## Formation energy screening of crystals of space group Cm

The task is to find which of 8 crystals of space group Cm has a formation energy of -0.51 eV/atom, within 0.02 eV/atom. We calculate the formation energy one candidate at a time with r2SCAN+rVV10 in VASP 6.6.1. Each candidate's mean atomic mass is already known and appears below.

```
candidate   mean atomic mass (u)
In2B4AsN5                  34.82
Al2B4AsN5                  20.18
InGeSbTe4                 117.09
Al3SbSeS2                  49.40
Ga2B4AsN5                  27.30
TiSn2Se3S3                 68.71
Mo4Te5SeS2                 97.07
Ge4TeSe2S                  76.02
```

The choice draws on earlier results for crystals of space group Cm: where the mean atomic mass is higher, the formation energy is mostly higher as well.

First, Ga2B4AsN5 yields -0.69 eV/atom.

To raise the value, we pick a crystal with a higher mean atomic mass, Al3SbSeS2 at 49.40 u. It gives -0.38 eV/atom.

A straight line through the last two results puts the target at a mean atomic mass of about 40.13 u. The closest remaining candidate is In2B4AsN5, at 34.82 u, and it gives -0.52 eV/atom.

The result lies within the tolerance, so this is the crystal we look for, found after three runs.